### Locating a crystal with a specified Young's modulus among crystals that contain indium

Among 10 crystals that contain indium, we look for one whose Young's modulus lies within 4 GPa of 66 GPa. The calculations use VASP at the PBEsol level, one candidate at a time. The formation energy of each candidate is known from earlier calculations and is listed below.

```json
[
  {"candidate": "Sc2InCuO4", "structure": "P-6m2", "formation energy (eV/atom)": -2.49},
  {"candidate": "In2CdSnP4", "structure": "I-42m", "formation energy (eV/atom)": -0.14},
  {"candidate": "NbInPt", "structure": "half-Heusler", "formation energy (eV/atom)": -0.43},
  {"candidate": "InAu2", "structure": "I4/mcm", "formation energy (eV/atom)": -0.13},
  {"candidate": "In2CdSnAs4", "structure": "I-42m", "formation energy (eV/atom)": -0.14},
  {"candidate": "YIn2Cu3O6", "structure": "C2/m", "formation energy (eV/atom)": -1.59},
  {"candidate": "Al2GaInSb4", "structure": "Pm", "formation energy (eV/atom)": -0.08},
  {"candidate": "ScGa2InO6", "structure": "P-3m1", "formation energy (eV/atom)": -2.31},
  {"candidate": "AlIn3As4", "structure": "P-43m", "formation energy (eV/atom)": -0.25},
  {"candidate": "InNiSb", "structure": "half-Heusler", "formation energy (eV/atom)": -0.19}
]
```

For crystals that contain indium, earlier calculations indicate that a lower Young's modulus mostly accompanies a higher formation energy. The candidates are ranked accordingly. The search starts with ScGa2InO6. Its Young's modulus comes out at 213 GPa. Since the value is too high, Al2GaInSb4 is tried next because of its higher formation energy of −0.08 eV/atom. Its result is 67 GPa. That matches the target within the tolerance, and the search stops.